Which of 10 films that contain oxygen has an ionisation energy of 6.969 eV, within 0.100 eV? We calculate the ionisation energy for one candidate at a time with PBEsol in Quantum ESPRESSO 7.5. The mean nearest-neighbour distance of every candidate is known from earlier calculations. The table lists them.

\begin{tabular}{lrrr}
\hline
candidate & crystal structure & film & mean nearest-neighbour distance (Å) \\
\hline
Li2TaNbO6(010) & Amm2 & 9.8 Å & 1.8829 \\
ZnSnO3(0001) & R-3 & 18.7 Å & 2.0028 \\
BaSrTiO4(100) & I4mm & 3.9 Å & 2.0651 \\
MgSnO3(11-20) & R-3 & 10.6 Å & 2.0153 \\
Sc2O3(0001) & – & 7 Å, O at the surface & 2.0196 \\
HfTiO4(100) & C2 & 9.7 Å & 1.8822 \\
Al3GaO6(11-20) & R-3 & 9.7 Å & 1.8207 \\
PdAs2O6(11-20) & P-31m & 9.8 Å & 1.8479 \\
SrMgO2(001) & Pnma & 5.4 Å & 2.0196 \\
SiGeO4(110) & I4\_1md & 6.5 Å & 1.7643 \\
\hline
\end{tabular}

Earlier results on films that contain oxygen show mean nearest-neighbour distance and ionisation energy moving in opposite directions in most cases. So a larger mean nearest-neighbour distance points to a lower ionisation energy. Starting with SiGeO4(110), we obtain 8.493 eV. The result exceeds the target, so a larger mean nearest-neighbour distance is needed. Li2TaNbO6(010) has 1.8829 Å and gives 7.598 eV. The value is too high. Next comes ZnSnO3(0001), whose mean nearest-neighbour distance is larger, at 2.0028 Å. It gives 6.941 eV. This crystal fits. No further candidate is needed.